# Finding the strain along [100] under uniaxial stress that gives Cs2Sn2Br3Cl3 (P-4m2) the volume per atom I want

Which strain along [100] under uniaxial stress brings the volume per atom of Cs2Sn2Br3Cl3 (P-4m2) to 37.6 Å³, within 0.1 Å³, can be answered with MACE-MPA-0+D3(BJ) calculations in MACE, and that is what was done here. Runs are only possible at 0, +1.2, +2.4 and +3.6 %, so the answer has to come from one of those settings.

Starting at 0 %, the calculation yields 36.6 Å³. Because stretching a crystal usually gives it more volume, a result that is too low points toward +1.2 %. Running that setting gives 37.0 Å³. Continuing in the same direction to +2.4 %, since the previous step did not go far enough, gives 37.3 Å³. A linear estimate from the last two results points to roughly +3.6 %. Running at +3.6 %, the nearest setting to that, gives 37.6 Å³. This is close enough to the target of 37.6 Å³, and the search ends after four runs.